Search over pressure for InF3 (R-3c): the mean nearest-neighbour distance should come to 2.047 Å within 0.002 Å. Calculations: r2SCAN, VASP. Calculations can be done at 0, 4, 8 and 12 GPa only.

The first run, at 0 GPa, gives 2.083 Å. Current value: too high. It is known that pressure usually brings the atoms closer together. This points to 8 GPa as the next setting, and it gives 2.058 Å.

The last two points put the target near 11.5 GPa on a straight line. Run at 12 GPa, the nearest available, gives 2.047 Å. This is within the tolerance, so the search ends.